For Sc2TeS2 (Immm), the aim is a minimum direct gap of 1.902 eV within 0.007 eV. The biaxial strain in the (100) plane is varied, and each setting is calculated with TASK in GPAW. The geometries were taken from an earlier relaxation with r2SCAN. Only the settings 0, +1.5, +3 and +4.5 % were available for the runs.

The initial setting is 0 %, and it gives 1.940 eV. Since the value from the first run is too high and that run already used the end of the range, every remaining candidate lies on one side. The next candidate, +1.5 %, gives 1.906 eV. This is within the tolerance of the target, so the search ends here.